Screening crystals of three elements for a given band gap

Which of these 13 crystals of three elements has a band gap of 0.54 eV, within 0.10 eV? To find out, we calculate the band gap candidate by candidate, with LDA in CP2K. The crystal structures used here had been relaxed beforehand with PBE.

We already know the mean atomic mass of each crystal, and the table gives these values.

| candidate | mean atomic mass (u) |
|---|---|
| Sc2InN3 (Immm) | 41.13 |
| Al3Ga5N8 (Cm) | 33.85 |
| B6PN5 (Cm) | 13.82 |
| Ni2SeS (P-6m2) | 57.10 |
| Ni2PI (Cm) | 68.81 |
| TiCo6Ge6 (P6/mmm) | 64.40 |
| Al5InN6 (P31m) | 27.81 |
| Mg5ZnO6 (P-4m2) | 23.57 |
| La4P3N (Pm-3m) | 82.82 |
| GaIn3P4 (Cm) | 67.26 |
| ScInO3 (P6_3/mmc) | 41.55 |
| Sc2AlN3 (I4/mmm) | 26.49 |
| Ga2AsP (Pmc2_1) | 61.34 |

The choice is guided by what earlier results show for crystals of three elements. Within this group, a higher mean atomic mass mostly comes with a smaller band gap. The calculation for GaIn3P4 comes first and gives 0.24 eV. That lies below the target, so we look for a lower mean atomic mass. The choice is Ga2AsP, whose mean atomic mass is 61.34 u, and the result is 0.57 eV. With this, the target of 0.54 eV is met, and the search among the crystals ends.